Among 8 crystals of space group Pmn2_1, which one has an effective hole mass of 1.41 mₑ to within 0.02 mₑ? We calculate the effective hole mass with LDA in GPAW, taking one candidate at a time. The crystal structures used here had been relaxed beforehand with PBEsol. The following table gives the band gap for each candidate. All values come from earlier calculations.

```
candidate  band gap (eV)
GeSnO4             0.919
LaLu2YO6           4.366
FeAsCl             0.334
Li3BiO4            1.298
CdTeO4             1.050
MgZnSe2            1.695
Al2SeS             1.660
Li3SbO4            2.696
```

For crystals of space group Pmn2_1, earlier results indicate that the effective hole mass is mostly smaller where the band gap is larger. The choice of candidates follows this trend. We begin with LaLu2YO6, whose effective hole mass comes out at 1.10 mₑ. We are below the target, so a crystal with a smaller band gap comes next. For Li3SbO4, with 2.696 eV, the value is 1.16 mₑ. The result lies below the target, and we therefore turn to a crystal with a smaller band gap: MgZnSe2, whose band gap is 1.695 eV. It gives 0.35 mₑ. Here the rule of thumb fails, since MgZnSe2 lies further from the target than before. Other factors besides the band gap play a part, and the search continues. To raise the value, the next candidate is GeSnO4, with a smaller band gap, namely 0.919 eV. Its result is 1.43 mₑ. This crystal therefore meets the target of 1.41 mₑ within the tolerance, and the search ends after four runs.